We now ask which of 10 crystals of space group I-42d that contain arsenic has a minimum optical phonon frequency of 56.45 cm⁻¹, within 1.00 cm⁻¹, calculating the minimum optical phonon frequency for one candidate at a time with PET-OMat-S in UPET. Earlier calculations provide the mean nearest-neighbour distance for each of the candidates, and we collect these values in the table that follows.

| candidate | mean nearest-neighbour distance (Å) |
|---|---|
| MgSiAs2 | 2.449 |
| CdGeAs2 | 2.536 |
| ZnSnAs2 | 2.540 |
| ZnGeAs2 | 2.482 |
| In2AsP | 2.610 |
| MgSnAs2 | 2.648 |
| CdSnAs2 | 2.672 |
| ZnSiAs2 | 2.415 |
| MgHfAs2 | 2.612 |
| CdSiAs2 | 2.466 |

Among crystals of space group I-42d that contain arsenic, a larger mean nearest-neighbour distance has mostly gone together with a lower minimum optical phonon frequency in earlier results. We use this trend to decide which candidate to try next.

The search opens with ZnGeAs2, whose calculated minimum optical phonon frequency is 70.38 cm⁻¹. This is too high, so a crystal with a larger mean nearest-neighbour distance is chosen next: ZnSnAs2, with a mean nearest-neighbour distance of 2.540 Å. It gives 56.66 cm⁻¹. That falls within the tolerance, so the search ends here with this crystal after two runs.